Finding the biaxial strain in the (001) plane that gives NaLiNi2O4 (C2/m) a chosen in-plane stress

The task is to find the biaxial strain in the (001) plane at which NaLiNi2O4 (C2/m) has an in-plane stress of −2.666 GPa, give or take 0.500 GPa. We use PET-OMat-S in UPET 0.3.1 and try one setting after another. Only -2, -1, +1 and +2 % are available as settings for the runs, and any answer must be chosen from among them.

Our first calculation, at +1 %, yields 2.383 GPa. With a value that is too high, we can use what physics tells us to pick the next setting. In this case more stretching needs more tensile stress, which points toward −2 %, and that setting gives −5.580 GPa.

The last two runs define a straight line that crosses the target at around −0.9 %. At −1 %, the closest setting to that, the result is −2.648 GPa. That result is close enough to the target, −2.666 GPa, and the search ends after three runs.